Target minimum direct gap 4.4 eV, tolerance 0.1 eV, among 8 crystals of space group P4/nmm that contain fluorine. Calculations one candidate at a time, HSE06@PBE in GPAW 26.7.0. All structures had been relaxed with rev-vdW-DF2 prior to the calculations. The mean atomic mass is already known for each candidate:

| candidate | mean atomic mass (u) |
|---|---|
| BaSnF4 | 55 |
| TlF | 112 |
| PbIF | 118 |
| SnPbF4 | 67 |
| PbBrF | 102 |
| SrSnF4 | 47 |
| BaGeF4 | 48 |
| GeSnF4 | 45 |

Among crystals of space group P4/nmm that contain fluorine, those with a higher mean atomic mass have mostly had a smaller minimum direct gap in earlier results. The choice follows this trend.

First candidate: TlF, with a minimum direct gap of 3.9 eV. A lower mean atomic mass should raise the result. Candidate PbBrF (102 u) gives 3.5 eV. The result for PbBrF moved away from the target, against the rule of thumb. The mean atomic mass is not all that counts. Being below the target, this result points to a crystal with a lower mean atomic mass. SnPbF4, whose mean atomic mass is 67 u, gives 4.2 eV. Straight-line estimate: mean atomic mass 57 u. Next: BaSnF4, at 55 u. Result 4.4 eV. The target was 4.4 eV, and this crystal meets it. Search stopped after four runs.